Which crystal should we pick? The candidates are 10 crystals that contain tin. The goal is a minimum direct gap of 1.963 eV, within 0.200 eV. We compute the minimum direct gap of each candidate separately, with evGW@r2SCAN in VASP. The crystal structures were relaxed beforehand, with r2SCAN. To guide the choice, we use the mean atomic mass. It is known for all candidates, as listed below.

| candidate | mean atomic mass (u) |
|---|---|
| ZnSnO3 (R-3) | 46 |
| Sn2PbTe3 (P-3m1) | 138 |
| PtSnS4 (P-4m2) | 74 |
| Mg2GeSnO6 (R3) | 34 |
| Li8GeSnO8 (Amm2) | 21 |
| WSnO5 (C2) | 55 |
| Mg2GeSnS6 (R3) | 43 |
| Si3Sn (R3m) | 51 |
| Ba2TiSnO6 (P4mm) | 54 |
| HfSnS4 (P-4m2) | 71 |

We can use a trend seen in crystals that contain tin. Those with a higher mean atomic mass mostly have a smaller minimum direct gap.

Our first calculation is for ZnSnO3. It gives 4.181 eV. Above the target, so the next candidate should have a higher mean atomic mass. PtSnS4, at 74 u, gives 2.613 eV. Since the value exceeds the target, the next candidate should have a higher mean atomic mass. This is Sn2PbTe3, at 138 u, which yields 0.483 eV. So far, nothing fits. Our rule, applied to the results, narrows the mean atomic mass to the range from 74 u to 138 u. We have no untried crystal in that range. The best we found was PtSnS4, at 2.613 eV.